Effect of biaxial strain in the (001) plane on the density of Ni7Pd (Pmmm)

This section determines the biaxial strain in the (001) plane at which Ni7Pd (Pmmm) has a density of 9.25 g/cm³, within 0.01 g/cm³, using PBE in VASP. Runs are restricted to -0.75, 0, +0.75 and +1.5 %, and no intermediate settings can be computed.

The first run, at 0 %, gives 9.33 g/cm³. So far the value is too high. Since stretching a crystal usually lowers its density, the next setting lies on the side that corrects this, and +1.5 % gives 9.17 g/cm³. A straight line through the last two runs reaches the target at about +0.75 %. The nearest available setting is +0.75 %, which gives 9.25 g/cm³. The target of 9.25 g/cm³ is met within the tolerance, and no further runs are needed.